14 crystals of space group C222 are candidates. Target formation energy: -0.80 eV/atom, within 0.04 eV/atom. Each is calculated in turn with PBE in the unnamed code.

Each candidate already has a calculated volume per atom, listed below.

```
candidate      volume per atom (Å³)
TiSn3O8                      13.610
AuSn8Sb                      28.327
Ga8AuSb                      20.604
ZnCoSn8                      24.511
ZnPtSn8                      25.552
Zr2Ni2IrRuSi4                14.726
CuAgSn8                      25.583
In3Sb2As                     34.123
Zr2Ni2PtRuSi4                14.870
AuHgPb8                      31.159
Ge2Se6C                      31.015
CuPdSn8                      24.808
W2MoSn6                      19.912
Ta2NbGe6                     16.415
```

Among crystals of space group C222, a larger volume per atom has mostly gone with a higher formation energy in earlier results. The choice follows this.

Beginning with Ge2Se6C, the result is 0.29 eV/atom. This is too high, so a crystal with a smaller volume per atom is taken next: W2MoSn6, whose volume per atom is 19.912 Å³. It gives 0.41 eV/atom. The result for W2MoSn6 goes the wrong way. Volume per atom does not decide everything. Search goes on. To bring the result down, TiSn3O8 was tried, having a smaller volume per atom of 13.610 Å³. It gives -1.91 eV/atom. By a straight line through the last two points, the target lies near 16.625 Å³ in volume per atom. Ta2NbGe6 (16.415 Å³) is nearest and gives -0.26 eV/atom. Linear estimate from the last two results: volume per atom about 15.497 Å³. Closest remaining is Zr2Ni2PtRuSi4, at 14.870 Å³, giving -0.83 eV/atom. This crystal meets the target of -0.80 eV/atom within tolerance. Search ends.